Candidates are taken from 10 mercury-doped crystals that contain oxygen and calculated one by one with UPET 0.3.1 at the PET-OMat-S level, until one has a change in volume per atom within 0.200 % of 1.404 %. For each candidate, the distance to the site's neighbours from earlier calculations is listed below.

| candidate | crystal structure | defect | mean distance to neighbours (Å) |
|---|---|---|---|
| AlGaCu2O4 | P-3m1 | Hg-doped, cell of 32 atoms | 2.14 |
| Al3In2CuO8 | Cm | Hg-doped, cell of 28 atoms | 2.37 |
| Ag2O | CdI2 type | Hg-doped, cell of 27 atoms | 2.36 |
| MnIn2FeO6 | P-6m2 | Hg-doped, cell of 30 atoms | 2.40 |
| CaTaAlO5 | C2/c | Hg-doped, cell of 32 atoms | 2.17 |
| ScGaCu2O4 | P-3m1 | Hg-doped, cell of 32 atoms | 2.31 |
| K2TaNbO6 | Fm-3m | Hg-doped, cell of 30 atoms | 2.88 |
| CrInH2O4 | Pm | Hg-doped, cell of 32 atoms | 2.35 |
| InAg3O2 | R-3m | Hg-doped, cell of 24 atoms | 2.76 |
| BPO4 | I-4 | Hg-doped, cell of 48 atoms | 2.16 |

Trend used for selection, valid for mercury-doped crystals that contain oxygen: a larger distance to the site's neighbours usually goes with a smaller change in volume per atom, according to earlier results.

The search starts with Hg-doped ScGaCu2O4, which gives 2.430 %. This is too high, so a crystal with a larger distance to the site's neighbours is next: Hg-doped Al3In2CuO8, with 2.37 Å. It gives 0.597 %. Linear estimate from the last two results: distance to the site's neighbours ≈ 2.34 Å. Nearest remaining candidate: Hg-doped CrInH2O4 (2.35 Å), result 1.916 %. The result exceeds the target. The next choice, Hg-doped Ag2O, has a larger distance to the site's neighbours of 2.36 Å and gives 1.093 %. No untried candidate has a distance to the site's neighbours in the interval from 2.35 Å to 2.36 Å, which is where the results so far and the search rule place the wanted crystal. The search therefore ended without finding it. The closest result was 1.093 %, obtained for Hg-doped Ag2O.